### Finding the share of Se replaced by Te that gives GeSn2Se6 (single layer) a chosen lattice parameter b

Here we search for one setting. What share of Se replaced by Te brings the lattice parameter b of GeSn2Se6 (single layer) to 20.6967 Å? We accept any result within 0.0700 Å. The runs use UPET with PET-MAD-S 1.6. Our choice is limited to 0, 33.3, 50, 83.3 and 100 %. Any other setting is outside what we can compute.

We start at 0 %. The result is 19.5813 Å. We started at the extreme setting. The value was too low. So we can only move in one direction, and 50 % comes next. It gives 20.2740 Å. Fit a straight line to the last two points. The target falls at roughly 81 %. So we run at 83.3 %, the nearest setting. We get 20.6690 Å. This is close enough to the target of 20.6967 Å. We stop here.